## Density of In3Ni4Ag3 (P2/m) and the biaxial strain in the (100) plane required for a given value

At what biaxial strain in the (100) plane does the density of In3Ni4Ag3 (P2/m) reach 8.33 g/cm³, within 0.01 g/cm³? Calculations with MACE-MPA-0 in MACE 0.3.16 are used to answer this. The available runs are limited to the settings 0, +0.75, +1.5 and +2.25 %.

At 0 %, the starting point, the result is 8.60 g/cm³. It is known that stretching a crystal usually lowers its density. With the current value too high, the appropriate next setting is therefore +1.5 %, giving 8.43 g/cm³. A straight line through the last two runs reaches the target at about +2.38 %. The nearest available setting, +2.25 %, gives 8.33 g/cm³. That result lies within the tolerance, and the search is complete.